**Tuning the electron affinity of PtS2 (CdI2 type) by number of layers**

We looked for the number of layers at which PtS2 (CdI2 type) has an electron affinity of 4.93 eV, to within 0.02 eV, using PBE+D3(BJ) in GPAW 26.7.0. Only the settings 1, 2, 3 and 4 layers were available for the runs.

A first run was made at 2 layers and gave 4.76 eV. The value fell short of the target. To find the direction, we added a run at 1 layer and obtained 4.58 eV. The last step went the wrong way, so the next run was at 3 layers, on the other side. It gave 4.87 eV. This moved toward the target without reaching it, so we continued to 4 layers. The result was 4.92 eV. The value was within the tolerance, so we stopped after four runs.